We have 10 crystals of space group Pm that contain antimony and want one whose bulk modulus is 41.4 GPa, give or take 1.0 GPa. The bulk modulus is calculated with LDA in CP2K 2026.2, one candidate at a time. We already have the mean nearest-neighbour distance for all candidates from earlier work, as follows.

```
candidate      mean nearest-neighbour distance (Å)
Al3GaSb4                                    2.6315
Al2GaInSb4                                  2.6505
InBi2SbTe4S2                                2.8580
AlGaIn2Sb4                                  2.6687
SbAs3                                       2.5674
Al2GaInSb2As2                               2.5119
Bi2Sb2Te5Se                                 2.9537
Al2Ga2SbP3                                  2.3794
AlGa2InSb4                                  2.6449
Al3GaSb2As2                                 2.4913
```

Previous calculations on crystals of space group Pm that contain antimony show a pattern: where the mean nearest-neighbour distance is larger, the bulk modulus is mostly lower. This steers our choice. The search opens with Al2GaInSb2As2. Its bulk modulus is 60.3 GPa. Too high. Going to a larger mean nearest-neighbour distance, we tried InBi2SbTe4S2 (2.8580 Å) and got 37.1 GPa. Since we fell short, the next candidate is AlGaIn2Sb4, whose mean nearest-neighbour distance is smaller at 2.6687 Å. It comes out at 48.8 GPa. Here is where things stand: no remaining candidate has a mean nearest-neighbour distance between 2.6687 Å and 2.8580 Å, which is the window the results and the search rule point to. The nearest value we found was 37.1 GPa, for InBi2SbTe4S2. That closes the search.